# Finding the biaxial strain in the (001) plane that sets the mean nearest-neighbour distance of AlInAs2 (P-4m2)

Which biaxial strain in the (001) plane brings the mean nearest-neighbour distance of AlInAs2 (P-4m2) to 2.472 Å? We accept results within 0.001 Å. Each run is done with VASP 6.6.1 at the r2SCAN+D3(BJ) level. Runs can be done at -3.6, -2.4, -1.2 and 0 % and nowhere else. Any answer has to come from one of these settings.

Run 1 is at 0 % and gives 2.502 Å.

So far the result is too high. From physics, stretching a crystal usually moves its atoms apart. The next setting is chosen on the side this points to. −1.2 % gives 2.492 Å.

The last two runs suggest, by a straight line, a setting of about −3.6 %. The closest we can use is −3.6 %. It gives 2.472 Å.

This value is close enough to the target of 2.472 Å. The search took three runs.